# Target mean nearest-neighbour distance across crystals that contain caesium

Target: a mean nearest-neighbour distance of 2.7086 Å, within 0.0400 Å. Candidates: 8 crystals that contain caesium. Method: PBE in GPAW, one candidate per run. For guidance, the mean atomic mass of each candidate is given here.

| candidate | mean atomic mass (u) |
|---|---|
| CsNaTa2O6 (P4/mmm) | 61 |
| CsRb2Sn3I9 (P-3m1) | 120 |
| CsAsF6 (R-3) | 40 |
| Cs2BaHfS4 (P-3m1) | 89 |
| CsPbF3 (I4/mcm) | 79 |
| CsNaAu2 (P4/mmm) | 137 |
| Cs2TeCl6 (Fm-3m) | 67 |
| Cs2RbGa9 (I-4m2) | 82 |

In earlier results for crystals that contain caesium, those with a higher mean atomic mass mostly have a larger mean nearest-neighbour distance. The choice of candidate follows this trend.

For CsRb2Sn3I9, the first candidate, the mean nearest-neighbour distance comes out as 3.3842 Å. Above the target. Next is CsPbF3, whose mean atomic mass is lower at 79 u, giving 2.6025 Å. By a linear estimate from the last two results, the target lies near a mean atomic mass of 85 u. The closest candidate left is Cs2RbGa9 (82 u), which yields 2.8707 Å. The search closes here. From the results and the rule used to pick candidates, the wanted mean atomic mass lies between 79 u and 82 u, and none of the untried crystals has a value in that range. Closest so far: CsPbF3, with 2.6025 Å.